Take WSeS (single layer). We change its biaxial strain in its plane until the electron affinity is 3.743 eV, within 0.010 eV. The calculations are PBE, done in SIESTA 5.4.2. There are runs at -1, -0.5, 0, +0.5 and +1 %. Those are the only settings we can use.

Start with 0 %. The value comes out at 3.811 eV. The value is above the target. We do not yet know the direction, so the next run is at +0.5 %. That gives 3.878 eV. From a straight line through the last two runs, the target sits at roughly -0.51 %. Running at -0.5 %, the closest option, gives 3.750 eV. This meets the target 3.743 eV within the tolerance. No more runs are needed.